Out of 10 crystals that contain indium, one is sought whose band gap equals 2.129 eV within 0.070 eV. The band gap is computed candidate by candidate with LDA in SIESTA 5.4.2. Before these calculations, all structures had been relaxed with r2SCAN. The following table gives the known mean atomic mass of each candidate.

| candidate | mean atomic mass (u) |
|---|---|
| InFe6Si (R-3m) | 59.75 |
| ScAl2In3N6 (C2) | 43.95 |
| GaIn2AsP2 (Cc) | 72.71 |
| InCo2Sb (P2_1) | 88.61 |
| AlGa7In4As6P6 (P1) | 67.07 |
| ScInO3 (R3m) | 41.55 |
| In3Cu2 (C2/m) | 94.31 |
| In2AsP (Imma) | 83.88 |
| Ga3In5Au4 (P-43m) | 130.93 |
| Sc2InN3 (Immm) | 41.13 |

Among crystals that contain indium, a higher mean atomic mass mostly goes with a smaller value of the band gap, according to earlier results. The search uses this relation.

The search starts with In2AsP, which gives 0.000 eV. Since the result is too low, a candidate with a lower mean atomic mass is chosen. ScInO3 has a mean atomic mass of 41.55 u and gives 2.114 eV. With this result the sought crystal is found. The search is complete.